The task was to determine the biaxial strain in the (001) plane that brings the volume per atom of W2MoSi6 (C222) to 13.35 Å³ within 0.04 Å³. I used PBEsol in GPAW for this. As it stands, we can compute results at -2, -1, 0, +1 and +2 % and at no other settings.

The first run, at +1 %, gave 13.51 Å³. With the result too high, I relied on the fact that stretching a crystal usually gives it more volume. That points towards 0 %, which gave 13.33 Å³. With this result the target is met within the tolerance, after two runs.